The question was which of 13 crystals that contain tin has a minimum direct gap of 1.4 eV, within 0.1 eV. We calculated the minimum direct gap for one candidate at a time with PBEsol in VASP. The table below lists the mean nearest-neighbour distance of each candidate, taken from earlier calculations.

| candidate | structure | mean nearest-neighbour distance (Å) |
|---|---|---|
| Al2SnO5 | Cmcm | 1.89 |
| WSiSn2O8 | R3m | 1.76 |
| PtSnS4 | P-4m2 | 2.43 |
| SrSnO3 | P3m1 | 2.19 |
| CaTi2SnO6 | Pmm2 | 1.94 |
| SiGe2Sn3N8 | C2/m | 1.99 |
| Si6Ge3Sn3N16 | P1 | 1.77 |
| ZrSnPb2S6 | Cm | 2.48 |
| Ti2GeSnO6 | P4/mmm | 2.09 |
| Li4Ti2SiSnO10 | P-4m2 | 1.82 |
| Si4SnC5 | I-4m2 | 1.92 |
| Ti2NiPtSn2 | R3m | 2.56 |
| Li2SnPbTe4 | I-4 | 2.79 |

For crystals that contain tin, earlier results indicated that the minimum direct gap is mostly smaller where the mean nearest-neighbour distance is larger. The choice was guided by this.

First calculated was Si6Ge3Sn3N16, with a minimum direct gap of 2.6 eV. This was too high, so a crystal with a larger mean nearest-neighbour distance came next: Ti2GeSnO6, whose mean nearest-neighbour distance is 2.09 Å. It gave 1.4 eV. The result was within the tolerance, and the search ended with this crystal.